Calculations with LAK in VASP 6.6.1 were used to find at which biaxial strain in the (010) plane the minimum direct gap of SiGeP2O (P2_1) came to 2.070 eV, within 0.006 eV. The crystal structures had been relaxed beforehand with r2SCAN. At no setting other than 0, +0.5, +1 and +1.5 % was a run possible.

A first calculation at +1.5 % yielded 2.108 eV.

The value from the first run was too high, and that run had already used a setting at the limit of the range. This left settings on one side only. The run with +0.5 % gave 2.032 eV.

A linear estimate from the last two runs gave about +1.00 %, and the calculation was therefore made at +1 %, the nearest setting, yielding 2.072 eV.

With this value inside the tolerance, the search was complete after three runs.